Finding the pressure that gives In6Se7 (P2_1/m) a chosen lattice parameter b

Here the task is to find the pressure that brings the lattice parameter b of In6Se7 (P2_1/m) to 4.0394 Å, with a tolerance of 0.0040 Å. The runs are done with r2SCAN in VASP 6.6.1. Keep in mind that the only settings I am able to compute are 0, 1, 2 and 3 GPa.

The first run, at 2 GPa, gives 4.0499 Å. I have a value that is too high. Because pressure usually shortens the lattice parameters, the next setting to try is 3 GPa, and it yields 4.0294 Å. No available setting works here. The target of 4.0394 Å falls between the results of the neighbours 2 GPa and 3 GPa, and neither is within the tolerance. The closest is 3 GPa at 4.0294 Å. Interpolating linearly, I would expect the target at roughly 2.5 GPa.